**Finding the biaxial strain in the (0001) plane at which VN (NiAs type) reaches a target minimum optical phonon frequency**

At which biaxial strain in the (0001) plane does the minimum optical phonon frequency of VN (NiAs type) reach 302.2 cm⁻¹, within 1.0 cm⁻¹? This section answers the question with r2SCAN calculations in VASP 6.6.1. Calculations are available only at -3, -2, -1 and 0 %.

At -2 %, the starting point, the value is 296.4 cm⁻¹. This is too low, and a single run does not show which direction raises it, so a second run is made at -3 %. It gives 302.3 cm⁻¹. The value falls within the tolerance, which ends the search after two runs.